Using UPET 0.3.1 with PET-OMat-S, we screen 11 crystals that contain phosphorus one by one for a mean nearest-neighbour distance of 2.02 Å within 0.01 Å. Known values of mean atomic mass for all candidates are given below.

```
candidate            mean atomic mass (u)
BaNi2P2 (I4/mmm)                    63.33
Ru2P (antifluorite)                 77.70
GaBiAsP (P3m1)                      96.15
AlIn5P6 (Pm)                        65.58
Al5Sb4P (Imm2)                      65.29
Sr2GaPN4 (P4mm)                     41.50
CaFeCoP2 (I-4m2)                    43.36
SrZrPI (R3m)                        84.18
V2PSe (P-6m2)                       52.96
In3AsP2 (P4mm)                      80.22
In5Sb3P2 (R3m)                     100.13
```

Earlier results for crystals that contain phosphorus show that a higher mean atomic mass mostly goes with a larger mean nearest-neighbour distance, which guides the choice.

The first candidate, GaBiAsP, gives 2.56 Å.

To lower the result, the next candidate has a lower mean atomic mass: CaFeCoP2 at 43.36 u, yielding 2.37 Å.

Since the value lies above the target, we turn to Sr2GaPN4, whose mean atomic mass is lower at 41.50 u. It gives 2.02 Å.

This crystal is the one sought, and the search ends.